Finding the pressure that gives TaNb5N6 (P-6m2) the wanted lattice parameter c

We looked for the pressure at which the lattice parameter c of TaNb5N6 (P-6m2) comes to 16.5852 Å, give or take 0.0200 Å. All runs were done with PBE in VASP. Keep in mind that results exist only at 0, 5, 10 and 20 GPa.

At 0 GPa, the first result is 16.7208 Å. The value so far is too high. Since pressure usually shortens the lattice parameters, the next setting to try is 5 GPa, which gives 16.6353 Å. A linear estimate from the last two runs points to about 7.9 GPa. We use 10 GPa, the closest setting available, and get 16.5551 Å. The search ends without a match. The target of 16.5852 Å falls between the results for 5 GPa and 10 GPa, two neighbouring settings, and neither comes close enough. The nearest is 10 GPa at 16.5551 Å, and a linear estimate puts the target at about 8.1 GPa.